Among 12 crystals that contain sulfur, one with an effective electron mass of 0.533 mₑ, within 0.003 mₑ, is sought. Calculations use r2SCAN in GPAW, for one candidate at a time. Before these calculations, the structures were relaxed with a different method, rev-vdW-DF2. The table below gives the minimum direct gap of every candidate. These values come from earlier calculations.

| candidate | structure | minimum direct gap (eV) |
|---|---|---|
| Sn4SeS3 | Pm | 1.1 |
| GeSnS2 | Cmc2_1 | 1.2 |
| Ge2SeS | Pmn2_1 | 1.3 |
| Ge2SeS | Pmc2_1 | 1.3 |
| Pb4Te2SeS | Pm | 0.7 |
| Pb8Te2Se5S | Pm | 0.5 |
| WS2 | P6_3/mmc | 1.9 |
| Ge4SeS3 | Pm | 1.3 |
| SnPbSeS | Pm | 1.2 |
| Sn4Te2SeS | Pm | 0.9 |
| Ge8Te2Se5S | Pm | 0.8 |
| Ge2SeS | P2_1/m | 1.3 |

In earlier results for crystals that contain sulfur, the minimum direct gap and the effective electron mass mostly rise together. A larger minimum direct gap thus points to a larger effective electron mass. This guides the choice. Ge2SeS (Pmn2_1) is calculated first. It gives 0.280 mₑ. The result is too low. We turn to a larger minimum direct gap and choose WS2 (1.9 eV). It yields 0.532 mₑ. This crystal meets the target of 0.533 mₑ. No more candidates need testing.